At which biaxial strain in its plane does the maximum zone-centre phonon frequency without LO shift of SnSe (single layer) reach 166.8 cm⁻¹, within 1.0 cm⁻¹? SevenNet-0 calculations in SevenNet answer this. Calculations are available only at the following settings: 0, +1.2, +2.4 and +4.8 %.

At 0 %, the first run yields 146.4 cm⁻¹. A value that is too low at an extreme setting leaves one direction open. The search moves to +1.2 %, which gives 153.0 cm⁻¹.

A linear estimate from the last two runs points to about +3.7 %. The closest setting available is +4.8 %, which gives 167.3 cm⁻¹. This is within the tolerance, which ends the search after three runs.